**Finding the biaxial strain in the (11-20) plane that gives GaAs (wurtzite) a set strain normal to the plane**

At which biaxial strain in the (11-20) plane does GaAs (wurtzite) reach a strain normal to the plane of -0.9 %, within 0.2 %? PBEsol calculations in VASP answer this. The calculations can be run at -3, -1.5, +1.5 and +3 % and at no other setting.

The first run, at +3 %, gives -1.4 %.
So far the value is too low, and a crystal that is stretched in a plane usually gets thinner across it. This points to +1.5 %, giving -0.8 %.
This is within the tolerance of the target, so the search ends.
Interpolated, the value -0.9 % itself lies at about +1.75 %.